Locating a wanted longitudinal speed of sound among crystals of three elements

Among 12 crystals of three elements, the search looks for a longitudinal speed of sound of 2.31 km/s, within 0.10 km/s. Each candidate receives its own calculation with r2SCAN in the unnamed code.

The table below lists the volume per atom for each candidate, taken from earlier calculations.

| candidate | structure | volume per atom (Å³) |
|---|---|---|
| Sc3GaN4 | P4/mmm | 10.96 |
| Ca2In2O5 | Pmm2 | 15.53 |
| NbAl5Ir2 | I4/mmm | 14.89 |
| MgCdS2 | P-4m2 | 23.98 |
| AlIn3N4 | R-3m | 11.52 |
| Sn2CO6 | C2 | 11.97 |
| AlInAs2 | P-4m2 | 25.49 |
| Co2SiGe | P2_1 | 11.25 |
| TiTaW2 | P4/mmm | 16.37 |
| YSc3Cu4 | Im-3m | 17.90 |
| Cs2WCl6 | Fm-3m | 30.47 |
| Ti3Co4Pt | R-3m | 12.60 |

Earlier results for crystals of three elements show that those with a larger volume per atom mostly have a lower longitudinal speed of sound. This guides the choice of candidates. The search starts with Sn2CO6, whose longitudinal speed of sound comes out at 3.19 km/s. The result exceeds the target. The search moves to a larger volume per atom and takes NbAl5Ir2 (14.89 Å³), which gives 6.08 km/s. Against the rule of thumb, NbAl5Ir2 lands further from the target. The volume per atom is not all that counts. Since the value lies above the target, the search picks Cs2WCl6, whose volume per atom of 30.47 Å³ is larger. It gives 2.28 km/s. This crystal is the one the search looks for, so the search stops here.